This record follows a search for the number of layers that brings the electron affinity of SnSe (Pnma) to 3.868 eV, within 0.020 eV. All runs used rev-vdW-DF2 in Quantum ESPRESSO 7.5. Keep in mind that runs exist for 1, 2, 3 and 4 layers only.

At 1 layer, the first run gives 3.533 eV. With the first run at the edge of the range and its value too low, there is just one direction left. We continue with 2 layers and obtain 3.722 eV. The last step went the right way but not far enough, so the next run is at 4 layers, further on. It gives 3.854 eV. Since this is within the tolerance, the search is complete.

The runs described so far are summarised below, in the order in which they were made.

| layers | electron affinity (eV) |
|---|---|
| 1 | 3.533 |
| 2 | 3.722 |
| 4 | 3.854 |